## Target mean nearest-neighbour distance of SrF2 (fluorite): scan over biaxial strain in the (001) plane

This search looked for the biaxial strain in the (001) plane at which SrF2 (fluorite) had a mean nearest-neighbour distance of 2.498 Å, within 0.001 Å. All runs used PBE+D3(BJ) in Quantum ESPRESSO 7.5. Runs could be carried out only at -2.4, -1.6, -0.8 and 0 %.

We started at 0 %, which gave 2.515 Å. Because stretching a crystal usually moves its atoms apart, a value that was too high pointed towards −0.8 %. The run at −0.8 % gave 2.507 Å.

A straight line through the last two runs reached the target at about −1.70 %. The nearest available setting was −1.6 %, which gave 2.498 Å. That result was close enough to 2.498 Å, so the search stopped after three runs.